Finding the strain along [1-100] under uniaxial stress at which TaNbC (P3m1) reaches a target density

At what strain along [1-100] under uniaxial stress does TaNbC (P3m1) reach a density of 11.60 g/cm³, within 0.01 g/cm³? Calculations with PET-OMAD-S in UPET can answer that, as follows. Of all the settings one might want, only -1.2, 0, +1.2 and +2.4 % can actually be computed.

Starting at 0 %, the calculation gives 11.54 g/cm³. The value so far is too low. Since stretching a crystal usually lowers its density, the next setting to try is -1.2 %, which gives 11.60 g/cm³. This result is close enough to 11.60 g/cm³, and the search ends after two runs.